## The hunt through crystals of two elements for a given Debye temperature

The goal is a crystal with a Debye temperature of 1002.2 K, within 10.0 K, from a pool of 9 crystals of two elements. Calculations with r2SCAN, run in VASP 6.6.1, check the candidates one by one.

The following table lists the mean nearest-neighbour distance of the candidates, known from earlier calculations.

```
candidate,structure,mean nearest-neighbour distance (Å)
HfW2,cubic Laves,2.8367
CeO,rock salt,2.4818
Si3Bi4,P-43m,2.7265
CaPb3,Cu3Au type,3.4817
SiC,I2_12_12_1,1.8016
SnSb,rock salt,3.0667
SrH2,Pnma,2.4742
CaSe,rock salt,2.9716
Pd3Ir,Cu3Au type,2.7503
```

Earlier results for crystals of two elements show that those with a larger mean nearest-neighbour distance mostly have a lower Debye temperature. This guides the choice of the next candidate.

1. Calculated first, HfW2 yields a Debye temperature of 315.6 K.
2. Since the result is too low, the search turns to SiC, whose mean nearest-neighbour distance is smaller at 1.8016 Å. Its result is 1002.0 K.

That matches the target of 1002.2 K within the tolerance, so the search ends with this crystal.